For Sr2RuSnO6 (I4/m), we search for the strain along [100] under uniaxial stress that gives a density of states near the Fermi level of 0.392 states/eV per atom within 0.006 states/eV per atom. The calculations use PBE in VASP. Calculations are possible at -2.4, -1.2, 0, +1.2 and +2.4 % and at no intermediate or further settings.

A first calculation at −1.2 % gives 0.452 states/eV per atom. The value is too high. With only one run we cannot tell the direction, so we try +1.2 % as well and obtain 0.396 states/eV per atom. The value falls within the tolerance, and the search concludes here.